The question is which of 11 crystals that contain copper reaches a density of 10.164 g/cm³ to within 0.200 g/cm³. Candidates are calculated one after another with SevenNet-0 in SevenNet. Known mean atomic mass of the candidates:

| candidate | structure | mean atomic mass (u) |
|---|---|---|
| NiCuRu | P3m1 | 74 |
| Al2Cu2Au3Sn2 | P3m1 | 112 |
| Co7Cu2Ag3 | P3m1 | 72 |
| AlCuSe2 | Pmn2_1 | 62 |
| Cu2AgAuSn2 | I4mm | 112 |
| Cu5AuI6 | P3m1 | 106 |
| NiCu2PbS4 | I-4 | 65 |
| NdCuO3 | cubic perovskite | 51 |
| La4InCuO8 | C2/m | 62 |
| NiCu3 | R-3m | 62 |
| Cu7HgTe2S6 | P3m1 | 68 |

Earlier work on crystals that contain copper shows that a higher mean atomic mass is mostly found together with a higher density, and this is used to direct the search. The search starts with Co7Cu2Ag3, which gives 9.233 g/cm³. Since the value lies below the target, NiCuRu is chosen for its higher mean atomic mass of 74 u. Its result is 10.037 g/cm³. This is the crystal that was sought, and the search ends.